There are 14 crystals of space group P-3m1 to choose from. We look for one with a net spin moment per atom of 3.476 μB, within 0.080 μB. The net spin moment per atom is calculated with PBE in the unnamed code, one candidate at a time.

Earlier calculations give the mean nearest-neighbour distance of every candidate. These values are listed below.

| candidate | mean nearest-neighbour distance (Å) |
|---|---|
| Ni2Pd | 2.513 |
| Mn2CoO3 | 2.180 |
| Fe3Ni2Pd4Si3 | 2.438 |
| Ba3ZrRu2O9 | 2.191 |
| Fe3Co4Ni2Sn3 | 2.573 |
| AlNi3 | 2.470 |
| Zn2NiO3 | 2.140 |
| NbV2O6 | 2.030 |
| Fe2Pd | 2.624 |
| GdSc2InO6 | 2.187 |
| Cs4PtRhF12 | 2.234 |
| Eu3Te2S | 3.116 |
| Ti2NbO6 | 2.053 |
| Fe3Co2Ni | 2.457 |

The choice is guided by earlier results for crystals of space group P-3m1. In those, the mean nearest-neighbour distance and the net spin moment per atom mostly increase together. A larger mean nearest-neighbour distance therefore points to a larger net spin moment per atom.

1. The first calculation is for Fe3Co2Ni. It gives 2.086 μB.
2. The result is below the target. The next candidate should have a larger mean nearest-neighbour distance. We take Fe2Pd, whose mean nearest-neighbour distance is 2.624 Å. It gives 1.974 μB.
3. The result for Fe2Pd moved away from the target. This goes against the rule of thumb. So the mean nearest-neighbour distance is not all that counts. We continue the search. We are below the target. Next is Eu3Te2S, with a larger mean nearest-neighbour distance of 3.116 Å. Its result is 3.497 μB.

This crystal meets the tolerance. The search ends after three runs.